The aim is to find the pressure at which the mean nearest-neighbour distance of Co3RuSi8 (R-3m) comes to 2.3185 Å, within 0.0020 Å, using SevenNet-0 calculations in SevenNet 0.13.0. Calculations can be carried out only at the following settings: 0, 2, 4, 6 and 8 GPa.

At 0 GPa, the first run gives 2.3226 Å.

Physically, pressure usually brings the atoms closer together. The value so far being too high, the next run uses 2 GPa and produces 2.3146 Å.

Between the neighbouring settings 0 GPa and 2 GPa lies the target of 2.3185 Å, but neither result is within the tolerance. The nearest result belongs to 2 GPa, at 2.3146 Å. Interpolating linearly between the two gives about 1.0 GPa as the point where the target would be reached.